At what pressure does the lattice parameter b of ZnCd2S3 (Imm2) come to 12.098 Å, within 0.020 Å? Calculations with PBE in VASP answer this. The available settings are limited to 0, 1.5, 3 and 6 GPa.

Our first try is at 0 GPa, which gives 12.233 Å.

Our current value is too high, and pressure usually shortens the lattice parameters. The search therefore moves to 1.5 GPa, which gives 12.136 Å.

The step was in the right direction, so we keep going and run at 6 GPa. The result is 11.899 Å.

At 1.5 GPa we are on one side of the target and at 6 GPa on the other. A run at 3 GPa, between the two, gives 12.049 Å.

Neither 1.5 GPa nor 3 GPa, which are neighbours among the settings, gives a result within the tolerance, although the target of 12.098 Å lies between their results. The closest is 1.5 GPa, with 12.136 Å. A straight line between the two points reaches the target at about 2.2 GPa.